### The band gap of crystals that contain zinc and a search for a target value

The task is to find which of 13 crystals that contain zinc comes to a band gap of 3.284 eV, allowing 0.100 eV. The candidates are calculated with SCAN in VASP, one at a time. For the relaxation of the crystal structures, PBE was used, a different method from the one behind these values. Each candidate's mean atomic mass is known in advance and appears in the table below.

```
candidate             mean atomic mass (u)
SrZnPdGe2 (I-4m2)                    80.94
LiZnN (half-Heusler)                 28.78
MnZn (CsCl type)                     60.16
La2ZnAg (P4/mmm)                    112.77
Mg4ZnTe3S2 (R3m)                     60.95
LiZnN (P-43m)                        28.78
La2ZnAu (P4/mmm)                    135.04
Zn6TeSe2S3 (P3m1)                    64.50
Mg8ZnCdO10 (C2/m)                    26.61
ZnBeSe2 (I-42d)                      58.08
MgZn2O3 (P6_3mc)                     33.84
ZnGeAsN (P3m1)                       56.73
Mg4ZnO5 (Immm)                       24.26
```

Earlier results for crystals that contain zinc show that those with a higher mean atomic mass mostly have a lower value of the band gap. This was used to guide the choice of candidates. The first calculation is for Mg4ZnO5 and gives 3.752 eV. Since the result is above the target, a crystal with a higher mean atomic mass is chosen next. This is MgZn2O3, whose mean atomic mass is 33.84 u, and it gives 1.724 eV. The last two results give a straight line. The target lies at a mean atomic mass of about 26.47 u. Of the candidates left, Mg8ZnCdO10 is closest (26.61 u). It gives 3.225 eV. This result is close enough to the target of 3.284 eV, so the search ends with this crystal after three runs.